We search 10 crystals of space group Imm2 that contain arsenic for one whose minimum optical phonon frequency equals 58.29 cm⁻¹ within 3.00 cm⁻¹. Each candidate requires a calculation with r2SCAN, carried out in VASP 6.6.1. Values of the mean nearest-neighbour distance from earlier calculations are available for all candidates and are listed below.

| candidate | mean nearest-neighbour distance (Å) |
|---|---|
| Al3BiAs2 | 2.503 |
| In3SbAsP | 2.652 |
| B3As2P | 1.996 |
| AlIn2SbAs2 | 2.606 |
| Al5SbAs2P2 | 2.447 |
| Al3SbAs2 | 2.492 |
| Ga5SbAs2P2 | 2.440 |
| In3AsPN | 2.408 |
| B5SbAs2P2 | 2.048 |
| Ga3AsPN | 2.214 |

For crystals of space group Imm2 that contain arsenic, earlier results indicate that a larger mean nearest-neighbour distance mostly goes with a lower minimum optical phonon frequency, and the choice of candidates is guided by this. For B5SbAs2P2, taken first, the result is 115.83 cm⁻¹. The value is above the target, which points to a larger mean nearest-neighbour distance. Accordingly, In3AsPN (mean nearest-neighbour distance 2.408 Å) is calculated and gives 50.31 cm⁻¹. The value is below the target, which points to a smaller mean nearest-neighbour distance. Accordingly, Ga3AsPN (mean nearest-neighbour distance 2.214 Å) is calculated and gives 84.05 cm⁻¹. After three runs, the search ends without a match. The results so far, together with the rule that guided the search, place the wanted crystal at a mean nearest-neighbour distance between 2.214 Å and 2.408 Å, yet none of the remaining candidates falls within that interval. The closest result was obtained for In3AsPN, at 50.31 cm⁻¹.